I looked for the biaxial strain in the plane normal to [111] that gives InAs (zinc blende) a pressure of -1.0 GPa, allowing 0.1 GPa either way. The calculations use r2SCAN in the unnamed plane-wave code. The available runs cover +0.42, +0.83, +1.25, +1.67, +2.08 and +2.5 % and nothing in between.

The run at +2.5 % comes out at -1.8 GPa. At this point the value was too low, and it is known that stretching a crystal lowers the pressure in it. Following that, I tried +1.67 %, which gave -1.3 GPa. A linear estimate gives about +1.17 %. The nearest available setting is +1.25 %, and there the value is -1.0 GPa. That is close enough, so no further runs were needed.